## Searching among crystals that contain hafnium for a given maximum zone-centre phonon frequency without LO shift

The search concerns 12 crystals that contain hafnium. The aim is to find one with a maximum zone-centre phonon frequency without LO shift of 889 cm⁻¹ ± 20 cm⁻¹, calculating the candidates one at a time with MACE-MPA-0+D3(BJ) in MACE 0.3.16.

Values of the mean nearest-neighbour distance from earlier calculations are given below for all candidates.

```
candidate,structure,mean nearest-neighbour distance (Å)
Hf2TiVO8,Cm,1.901
ZrHfVS6,P3m1,2.487
SrCaHf2O6,Cmmm,2.165
HfTiPb2O6,Fm-3m,2.158
KLaHf2O6,Pmm2,2.186
ZrHf2Se4S2,Cm,2.592
Sr3HfTi2O9,P4/mmm,2.130
Sc2HfSiO7,Cm,1.826
ZrHfO4,I-4m2,2.079
MgHfO3,R32,2.049
ZrHfTiSiS8,I-4,2.295
Hf2SeS3,Cm,2.551
```

Earlier results for crystals that contain hafnium show that those with a larger mean nearest-neighbour distance mostly have a lower maximum zone-centre phonon frequency without LO shift. This guides the choice.

The first candidate is Hf2SeS3. Its maximum zone-centre phonon frequency without LO shift comes out as 323 cm⁻¹. A value below the target calls for a smaller mean nearest-neighbour distance. The choice is MgHfO3, whose mean nearest-neighbour distance is 2.049 Å, and its result is 679 cm⁻¹. The value lies below the target. Next comes Sc2HfSiO7, which has a smaller mean nearest-neighbour distance, namely 1.826 Å, and gives 987 cm⁻¹. A linear estimate places the target at a mean nearest-neighbour distance of about 1.897 Å. Among those not yet calculated, Hf2TiVO8 comes closest with 1.901 Å. It yields 875 cm⁻¹. The search is complete. This crystal is the one that was looked for.